We search 15 crystals that contain tungsten for a density of 7.1 g/cm³ within 0.4 g/cm³, calculating each candidate separately with r2SCAN in the unnamed plane-wave code.

The mean atomic mass is available in advance for every candidate and appears in the table below.

\begin{tabular}{lr}
\hline
candidate & mean atomic mass (u) \\
\hline
BaW2O6 (C2/m) & 66.78 \\
Ag3W4 (Fmm2) & 151.28 \\
WSi (CsCl type) & 105.96 \\
MgMnW2O8 (P2) & 47.91 \\
WMoGe (R3m) & 117.47 \\
WMoSi4 (C2/m) & 65.36 \\
SrWO4 (I4\_1/amd) & 55.91 \\
WSi2 (I4/mmm) & 80.00 \\
W2MoSi5Ge (Cm) & 75.19 \\
TiAl6W (P4/mmm) & 49.20 \\
AlGaW2B2 (C2/m) & 81.00 \\
HfNbW2N4 (P3m1) & 86.89 \\
Ta2WCN2 (P3m1) & 97.63 \\
WMoC (I4\_1md) & 97.27 \\
Ta3W (P4/mmm) & 181.67 \\
\hline
\end{tabular}

In earlier results, crystals that contain tungsten whose mean atomic mass is higher mostly show a density that is higher. The choice of candidates relies on this.

First, we calculate AlGaW2B2 and obtain 11.6 g/cm³. The result exceeds the target. We pick MgMnW2O8, with a lower mean atomic mass of 47.91 u, and obtain 7.1 g/cm³. This crystal reaches the target of 7.1 g/cm³ within the tolerance, and the search stops.